Search for a specific band gap among films that contain gallium

Which of the 8 films that contain gallium has a band gap within 0.1 eV of 1.6 eV? I calculated the candidates in turn with PBEsol, using Quantum ESPRESSO. The table below gives the mean nearest-neighbour distance of the candidates, taken from earlier calculations.

```
candidate       crystal structure    film  mean nearest-neighbour distance (Å)
GaInP2(110)                 I-42d   6.0 Å                               2.3794
GaBiO3(11-20)                 R3c  11.0 Å                               1.9538
GaIn3N4(010)                   Cm   8.6 Å                               2.0131
AlGa2N3(010)                 Imm2  14.2 Å                               1.8919
GaBN2(11-20)                  R3m   4.3 Å                               1.5870
ScGaN2(010)                Pmc2_1   5.9 Å                               1.9751
GaIn2P3(11-20)               P3m1   8.1 Å                               2.4270
GaSb(110)             zinc blende   6.5 Å                               2.6449
```

Earlier results for films that contain gallium show that those with a larger mean nearest-neighbour distance mostly have a smaller band gap, and this is used to guide the choice of candidates.

The calculation for GaBiO3(11-20), the first candidate, gives 2.4 eV. The value is too high. Moving to a larger mean nearest-neighbour distance, the next candidate was GaInP2(110), with 2.3794 Å, and it gave 0.5 eV. Draw a straight line through the last two points. It reaches the target at a mean nearest-neighbour distance of roughly 2.1330 Å. GaIn3N4(010), at 2.0131 Å, is the closest match left. It gives 0.6 eV. Too low, so ScGaN2(010) was next, as its mean nearest-neighbour distance of 1.9751 Å is smaller. The result was 1.6 eV. The result agrees with 1.6 eV, which identifies this crystal as the one sought.